To find the strain along [11-20] under uniaxial stress giving Al2GaInO6 (R3) a mean nearest-neighbour distance of 1.9126 Å (tolerance 0.0010 Å), a series of MACE-MPA-0 calculations was run in MACE 0.3.16. Only the settings -3, -1.5, 0, +1.5 and +3 % can be run.

A first calculation at 0 % yields 1.9219 Å. Given that the present value is too high and that stretching a crystal usually moves its atoms apart, the appropriate next setting is -1.5 %. It gives 1.9132 Å. The result is within the tolerance, so no further runs are needed. Total: two runs.